Calculations with PBEsol in VASP are used to determine the biaxial strain in the (001) plane at which Al5GaAs2P4 (Cm) attains a density of 3.048 g/cm³, to within 0.007 g/cm³. The search is confined to the settings -2, -1, 0, +1 and +2 %, since these are the only ones at which a run can be made.

We begin at 0 %, where the calculation gives 3.123 g/cm³. It is known that stretching a crystal usually lowers its density. With the current value too high, this fixes the side on which the search must continue, and the run with +1 % returned 3.087 g/cm³. Drawing a straight line through the last two points, one expects the target near +2.1 %. The run at +2 %, the nearest setting to this, yields 3.053 g/cm³. This meets the target 3.048 g/cm³ within the tolerance, which concludes the search after three runs.